Among 12 crystals that contain boron, we look for a mean nearest-neighbour distance of 2.2142 Å, within 0.0300 Å. Calculations with PET-MAD-S 1.6 in UPET test the candidates one after another.

Each candidate comes with a known mean atomic mass:

| candidate | structure | mean atomic mass (u) |
|---|---|---|
| Ca3BBr3N2 | R32 | 44.3 |
| CrB | I4_1/amd | 31.4 |
| InBSbN | R3m | 65.3 |
| YRuB | P-62m | 66.9 |
| Pd3B | Pnma | 82.5 |
| Ga2InBP4 | P3m1 | 48.6 |
| LiAgB2H8 | P3m1 | 12.0 |
| GaB2P3 | I-4m2 | 30.7 |
| Y5Si3B | P6_3/mcm | 60.0 |
| Al3InB2N6 | Cm | 25.1 |
| Sc2InB2N5 | Immm | 29.6 |
| BSi2As | I-42d | 35.5 |

For crystals that contain boron, earlier results help. When the mean atomic mass is higher, the mean nearest-neighbour distance is mostly larger as well. The choice follows this trend.

Candidate one is Y5Si3B. Its calculated mean nearest-neighbour distance is 2.8297 Å.

Too high. We move to a lower mean atomic mass and pick Al3InB2N6 (25.1 u). The result is 1.6617 Å.

The linear estimate is a mean atomic mass of about 41.6 u. Nearest among the rest is Ca3BBr3N2, with 44.3 u. Its result is 2.2111 Å.

Close enough. This is the crystal with a result near 2.2142 Å, and no more candidates are needed.